The question addressed here is at which biaxial strain in the (001) plane the in-plane stress of Al3Ga2As5 (I-4m2) reaches 0.79 GPa, within 0.20 GPa, and it is answered by revPBE+D3(BJ) calculations in CP2K. Calculations are available only at -1.6, -0.8, +0.8 and +1.6 %, so the answer can be given only in terms of these settings.

The first run, at +1.6 %, gives 1.73 GPa. The present value is too high. Given that more stretching needs more tensile stress, the appropriate step is towards −0.8 %, and the run at that setting returned −0.94 GPa.

A linear estimate based on the last two runs puts the target near +0.76 %. Since the closest setting available is +0.8 %, the run is made there, with a result of 0.89 GPa. With this value inside the tolerance, the search is complete, having taken three runs in total.